Target: a band gap of 1.841 eV for Zr2HfTiO8 (Pmm2), within 0.010 eV, to be reached by adjusting the pressure. Runs use optB86b-vdW in VASP. Structures were relaxed beforehand with PBEsol. Runs are possible only at 0, 3, 6 and 12 GPa.

First run at 0 GPa gives 1.757 eV. The first run used an extreme setting and gave a value that is too low, so only settings on one side remain. Next is 6 GPa, which gives 1.816 eV. Right direction, but too short a step. Going further, to 12 GPa, gives 1.870 eV. Neither 6 GPa nor 12 GPa is within the tolerance, although 1.841 eV falls between their results and no available setting lies between them. Best: 6 GPa, 1.816 eV. Interpolating linearly gives about 8.8 GPa.